## Cu2ZnSnS4 (I-4): finding the uniaxial strain along z that gives the wanted shortest interatomic distance

The task is to find the uniaxial strain along z that brings the shortest interatomic distance of Cu2ZnSnS4 (I-4) to 2.342 Å, within 0.001 Å. Calculations with PBE in the unnamed code answer it. At present the workflow accepts just the settings 0, +0.75, +1.5, +2.25 and +3 %.

The first result is 2.323 Å, at +0.75 %. The last run leaves the value too low. It is known that stretching a crystal usually moves its atoms apart. Accordingly, the next run takes +1.5 %, giving 2.329 Å. A linear estimate from the last two runs puts the target near +3.12 %. We run the nearest available setting, +3 %, and get 2.342 Å. The result matches 2.342 Å within the tolerance, and the search stops after three runs.